Among 12 crystals that contain vanadium, we look for a formation energy of -1.146 eV/atom, within 0.100 eV/atom, and run r2SCAN in GPAW on one candidate at a time.

Each candidate comes with a known mean atomic mass, listed below.

```
candidate   structure  mean atomic mass (u)
V3Sn         P6_3/mmc                 67.88
TaVMoO8            Cm                 41.44
Ti3VO8             Cm                 26.88
TiVW2C2            Pm                 81.75
VMoSi2Ge2        Aem2                 58.05
TiVPb2O6       P4/mmm                 60.92
TiV2W3N6         Imm2                 65.44
Nb2V2N5            Cm                 39.75
TiTaVSi6           P2                 49.81
V2WC3           P-62c                 53.63
VAg3       Cu3Au type                 93.64
V2W2B3C            Cm                 64.25
```

Among crystals that contain vanadium, a higher mean atomic mass mostly goes with a higher formation energy, according to earlier results. The search uses this to pick the next candidate.

The search starts with V3Sn and yields -0.079 eV/atom. Too high. The next candidate, TiTaVSi6, has a lower mean atomic mass (49.81 u) and yields -0.470 eV/atom. Since the value lies above the target, we choose a lower mean atomic mass and calculate Nb2V2N5 (39.75 u), which gives -1.146 eV/atom. Nb2V2N5 meets the target with -1.146 eV/atom, after three runs.